Adjusting the transverse strain of TiNiSi4 (R-3m) by varying the strain along [11-20] under uniaxial stress

The question here is which strain along [11-20] under uniaxial stress gives TiNiSi4 (R-3m) a transverse strain of -0.29 %, to within 0.03 %. Calculations with PBEsol, run in the unnamed code, are used to answer it. Within this protocol, a run can be made at each of -1, -0.5, +0.5 and +1 %, and at no setting outside this list.

The first run, at +0.5 %, gives -0.15 %.

Because a crystal that is stretched in one direction usually shrinks across it, a result that is too high tells us which side to search next. The protocol takes +1 % and obtains -0.31 %.

This is within tolerance: +1 % gives -0.31 %, close enough to -0.29 %. That concludes the search after two runs.

For reference, interpolating between the runs gives about +0.938 % as the setting for exactly -0.29 %.